At what biaxial strain in the (001) plane does the strain normal to the plane of Fe8Co7Ni (P4/mmm) come to −1.57 %, within a tolerance of 0.20 %? Calculations with EAM in LAMMPS are used to find out. Calculations for this entry are available only at -1, -0.5, +0.5 and +1 %.

A first calculation at −0.5 % returns 0.76 %.

So far the result is too high. It is known that a crystal that is stretched in a plane usually gets thinner across it, so +0.5 % is the natural next step, and it gives −0.80 %.

A straight line through the last two runs reaches the target at about +0.99 %. The nearest available setting is +1 %, which gives −1.58 %.

The result lies within the allowed deviation from the target, so the search ends after three runs.